## A search among yttrium-doped crystals for a wanted change in volume per atom

The task is to find, among 10 yttrium-doped crystals, one whose change in volume per atom equals 2.071 % within 0.200 %. Calculations with PBEsol in VASP are done one candidate at a time.

We begin with known results. Earlier calculations provide the distance to the site's neighbours of each candidate, as listed below.

| candidate | crystal structure | defect | mean distance to neighbours (Å) |
|---|---|---|---|
| NbSi3C4 | P3m1 | Y-doped, cell of 32 atoms | 2.239 |
| La2AlGaO6 | I4/m | Y-doped, cell of 40 atoms | 2.669 |
| MgSc2S4 | spinel | Y-doped, cell of 28 atoms | 2.686 |
| GdBi2IO4 | P4/mmm | Y-doped, cell of 32 atoms | 2.377 |
| Hf2SiSnO8 | I-4m2 | Y-doped, cell of 24 atoms | 2.149 |
| Sc3GaInN5 | Cm | Y-doped, cell of 30 atoms | 2.311 |
| SrZrB4C4 | P4/m | Y-doped, cell of 40 atoms | 2.648 |
| SrTiO3 | I4/mcm | Y-doped, cell of 40 atoms | 2.152 |
| LaTiNO2 | I2_12_12_1 | Y-doped, cell of 30 atoms | 2.346 |
| GdB3O6 | C2/c | Y-doped, cell of 40 atoms | 2.487 |

The choice is guided by a trend. For yttrium-doped crystals, those with a larger distance to the site's neighbours mostly show a smaller change in volume per atom.

First, Y-doped LaTiNO2 is calculated. Its change in volume per atom is -0.869 %. The result lies below the target. We therefore turn to a crystal with a smaller distance to the site's neighbours: Y-doped Hf2SiSnO8, at 2.149 Å. Its value is 3.374 %. A straight line through the last two results puts the target at a distance to the site's neighbours of about 2.209 Å. Of the remaining candidates, Y-doped NbSi3C4 comes nearest, at 2.239 Å. It gives 2.045 %. With this result the target is met. The search ends here.